One of 11 crystals that contain silicon is wanted whose formation energy is 0.37 eV/atom within 0.03 eV/atom. The formation energy comes from r2SCAN runs in VASP 6.6.1, one crystal per run. Table: volume per atom of each candidate, from earlier calculations.

| candidate | volume per atom (Å³) |
|---|---|
| SrAuSi3 (I4mm) | 19.40 |
| Pd3PtSi2Ge2 (Cmc2_1) | 15.53 |
| Au2HgSiTe4 (I-42m) | 30.94 |
| Si2GeSb4 (P2_1/m) | 32.62 |
| NbWSi2 (R-3m) | 16.26 |
| Hf2TiNiSi4 (Pm) | 15.63 |
| Nb7NiSi8 (Pm) | 14.96 |
| Ti2WSi3Ge3 (C2) | 14.58 |
| Ni7PdSi8 (Cm) | 12.29 |
| Ni2Ir2SiGe3 (Pm) | 14.35 |
| NaLaSi2O6 (P4/mmm) | 9.54 |

The volume per atom serves as a guide here, since earlier results for crystals that contain silicon show that a larger volume per atom mostly comes with a higher formation energy.

1. The first candidate is Pd3PtSi2Ge2, with a formation energy of −0.50 eV/atom.
2. Below the target. Next is SrAuSi3, whose volume per atom is larger at 19.40 Å³, with a result of −0.37 eV/atom.
3. The result is below the target. We move to a larger volume per atom and take Au2HgSiTe4 (30.94 Å³), which gives −0.07 eV/atom.
4. The value falls short of the target, so the next candidate has a larger volume per atom. Si2GeSb4, at 32.62 Å³, gives 0.38 eV/atom.

That is the crystal sought. Search complete after four runs.